The goal is a lattice parameter a of 9.517 Å for TaAsTe4 (Cmmm), with a tolerance of 0.005 Å, and the setting we vary is the pressure. Each run is a MACE-MPA-0 calculation in MACE. Runs exist for 0, 0.5, 1 and 2 GPa. Those are the only settings we can pick from.

Starting at 0 GPa, the result is 9.529 Å.

The current value is too high. It is known that pressure usually shortens the lattice parameters. Following that, the next setting is 1 GPa, with a result of 9.484 Å.

A straight line through the last two results hits the target at roughly 0.27 GPa. The nearest setting to that is 0.5 GPa, which gives 9.506 Å.

The search ends without a match. Settings 0 GPa and 0.5 GPa are neighbours, and the target of 9.517 Å lies between their results, but neither result is within the tolerance. The closer of the two is 0.5 GPa, at 9.506 Å. Drawing a straight line between the two results, the target would be reached at about 0.26 GPa.